Using PBEsol in VASP, we calculate the density of 14 crystals that contain sulfur one by one until a value of 8.84 g/cm³, within 0.20 g/cm³, is found.

The following table gives the mean atomic mass, which is known for all candidates.

```
candidate     structure  mean atomic mass (u)
Ti2TeS3            R-3m                  53.3
Pb6Te3Se2S         P3m1                 151.3
ZnBeS2            I-42d                  34.6
LiInS2             Pmmm                  46.5
CdAg2HgAs2S6         P1                  72.6
LiCuAgS2           C2/m                  48.5
Li2TaOsS6            R3                  57.7
Cd3Se2S              Cm                  87.9
ScSbTe2S             Pm                  90.8
Na3LiS4            P3m1                  25.5
TaHgS2             R-3m                 111.4
CrNiTeS            P3m1                  67.6
BeAg2GeS4         I-42m                  53.2
Cs2Pt3Se2S2        Fmm2                 119.2
```

Earlier results for crystals that contain sulfur show that those with a higher mean atomic mass mostly have a higher density. This tendency guides the choice among the candidates. For Li2TaOsS6, the first candidate, the density comes out as 5.58 g/cm³. Since the result is too low, the next candidate should have a higher mean atomic mass. We choose TaHgS2, with 111.4 u, and obtain 8.95 g/cm³. This crystal is therefore the one that was sought, and the search ends after two runs.